# Exercise: setting the volume per atom of Ta2Co9W (R3m) by changing the strain along [11-20] under uniaxial stress

Here the task is to tune the strain along [11-20] under uniaxial stress until the volume per atom of Ta2Co9W (R3m) is 11.883 Å³, within 0.006 Å³. The runs are done with PET-OMat-S in UPET 0.3.1. You can only run the calculation at the following settings: -0.75, 0, +0.75 and +1.5 %.

The first run, at 0 %, gives 11.842 Å³.
The current value is too low. We know that stretching a crystal usually gives it more volume. That points to +0.75 % as the next setting, and it gives 11.880 Å³.
This meets the target: at +0.75 % the result is 11.880 Å³, after two runs in total.